We ask at which thickness of a hydrogen-capped film with (11-20) faces the minimum direct gap of Si3Ge (R3m) reaches 1.41 eV within 0.06 eV, and answer this with PBEsol calculations in SIESTA 5.4.2. We compute this quantity only at 3.9, 5.8, 7.8 and 9.7 Å.

We start at 3.9 Å and obtain 2.09 eV. The search starts at one end of the range, where the value turns out too high. The remaining settings all lie on one side, and the run with 7.8 Å returns 1.12 eV. The target lies between the results at 3.9 Å and 7.8 Å, so we run at 5.8 Å next, which gives 1.42 eV. This result lies within the tolerance, and the search ends.